Runs in VASP with PBEsol are used to find the thickness of a film with (001) faces at which the electron affinity of Na3PS4 (I-43m) comes to 3.425 eV, to within 0.007 eV. No setting other than 6.9, 10.4, 13.8 and 17.3 Å can be run.

First run at 10.4 Å: the result is 3.293 eV.
Too low. The direction is not yet known, so a second run is made at 6.9 Å. It gives 3.287 eV.
Wrong direction. The next run is at 13.8 Å, on the other side, and gives 3.379 eV.
The last step went the right way but not far enough. Next is 17.3 Å, which gives 3.430 eV.
The result is within the tolerance. The search is complete after four runs.

Summary of every run, earliest first.

```
thickness (Å),electron affinity (eV)
10.4,3.293
6.9,3.287
13.8,3.379
17.3,3.430
```